**Finding the thickness of a film with (10-10) faces that gives InP (wurtzite) a desired ionisation energy**

We want to find the thickness of a film with (10-10) faces at which InP (wurtzite) has an ionisation energy of 5.31 eV, to within 0.01 eV, using PBE+D3 calculations in CP2K. Calculations are available only at the following settings: 3.6, 7.2, 10.8 and 14.4 Å.

A first calculation at 10.8 Å yields 5.17 eV. Since the result is too low and one point says nothing about the trend, we add a run at 3.6 Å. It gives 5.31 eV. That is close enough to the target of 5.31 eV, and the search stops.